This search covers 12 films that contain tungsten. The target surface energy is 3.6 J/m², within 0.1 J/m². Candidates are calculated one after the other with PBEsol in Quantum ESPRESSO 7.5. Table: mean nearest-neighbour distance for each candidate, from earlier calculations.

| candidate | crystal structure | film | mean nearest-neighbour distance (Å) |
|---|---|---|---|
| TaW2(001) | Fmmm | 20.2 Å | 2.719 |
| Ta2WSi6(001) | C222 | 6.5 Å | 2.561 |
| WMo(010) | Cmmm | 8.9 Å | 2.660 |
| W2Mo3(100) | C2/m | 19.2 Å | 2.644 |
| WSi2(0001) | P6_222 | 11.0 Å | 2.496 |
| Ta2WMo2(010) | Fmmm | 9.1 Å | 2.702 |
| TaWMo(100) | Fmm2 | 4.8 Å | 2.528 |
| TaWO4(010) | Cmmm | 7.0 Å | 1.956 |
| TaWN2(100) | Pmn2_1 | 9.2 Å | 1.970 |
| TaW2N3(10-10) | P-62m | 4.3 Å | 2.084 |
| TiWAsP(010) | Imm2 | 5.0 Å | 2.413 |
| Nb2WMo2(0001) | R-3m | 13.8 Å | 2.659 |

Earlier results for films that contain tungsten show a trend. Those with a larger mean nearest-neighbour distance mostly have a higher surface energy. This guides the choice of candidates.

Start with TaWO4(010). The run gives 1.3 J/m². Below the target. Next candidate: TaW2(001), with a larger mean nearest-neighbour distance of 2.719 Å. Result: 3.5 J/m². The result is within the tolerance. This crystal is the answer. The search took two runs.